**Volume per atom of Mg2Al3GaO8 (C2/m) as a function of biaxial strain in the (100) plane**

We look for the biaxial strain in the (100) plane that brings the volume per atom of Mg2Al3GaO8 (C2/m) to 9.646 Å³ (tolerance 0.010 Å³), calculating with MACE-MPA-0 in MACE. Only the settings -2.4, -1.6, -0.8 and 0 % are available for runs.

The first run, at 0 %, gives 9.827 Å³. Stretching a crystal usually gives it more volume. With the value so far too high, the search continues at -1.6 %, which yields 9.651 Å³. With this result inside the tolerance, the search is complete.